### Finding the share of In replaced by Ga that gives InN (wurtzite) the wanted band gap

Using AK13 in VASP, I searched for the share of In replaced by Ga at which the band gap of InN (wurtzite) equals 0.481 eV, within a tolerance of 0.100 eV. The calculations used crystal structures that had previously been relaxed with r2SCAN. Runs are possible only at the following settings: 0, 25, 50, 75 and 100 %.

The starting point was 75 %, where the result was 1.755 eV. The result is too high, but a single run cannot indicate the direction. A second run at 100 % gave 2.728 eV. The last two runs, joined by a straight line, suggest about 42 %. At 50 %, the nearest setting available, the result was 1.190 eV. Drawing a straight line through the last two results, one arrives at about 27 %. The closest setting available is 25 %, and it gave 0.719 eV. Since the last step helped but did not go far enough, I continued to 0 %, which gave 0.469 eV. With this result the target is met within the tolerance, after five runs. Between the runs, exactly 0.481 eV would lie at about 1.2 %, by interpolation.